The task was to determine at which strain along [001] under uniaxial stress PdPtSiGe (Pmn2_1) has a volume per atom of 15.34 Å³ to within 0.01 Å³. I answered it with PBEsol runs in VASP. Calculations can be carried out at -1, 0, +1 and +2 % and at no other setting.

Starting point: +2 %, result 15.47 Å³.

At this point the result is too high. I know that stretching a crystal usually gives it more volume, so the next setting to try is +1 %. It gave 15.43 Å³.

From a straight line through the last two runs I expected the target near −1.2 %. The run at −1 %, the nearest setting, gave 15.34 Å³.

The result lies within the tolerance of the target, so no further runs are needed.